The question here is at which biaxial strain in the (010) plane the minimum direct gap of Si2GeO6 (C2) reaches 6.407 eV, to within 0.006 eV. We answer it with HSE06@PBE calculations in GPAW 26.7.0. Structures were not relaxed in these runs but taken from a prior relaxation with PBE. We can run calculations at 0, +0.5, +1 and +1.5 % and at no other settings.

A first calculation at 0 % yields 6.479 eV.

The first run used the setting at one end of the range, and its value came out too high. That leaves only the settings on one side, so +0.5 % is tried next. It gives 6.450 eV.

The last step went the right way but not far enough, so the next run is at +1.5 %, further on. It gives 6.393 eV.

With the target bracketed by the runs at +0.5 % and +1.5 %, a run at +1 % in between follows. It gives 6.423 eV.

The target of 6.407 eV sits between the values for the adjacent settings +1 % and +1.5 %, and neither lies within the tolerance. The search therefore stops with no setting found. The best of the two is +1.5 %, at 6.393 eV, and linear interpolation suggests the target would be reached at about +1.27 %.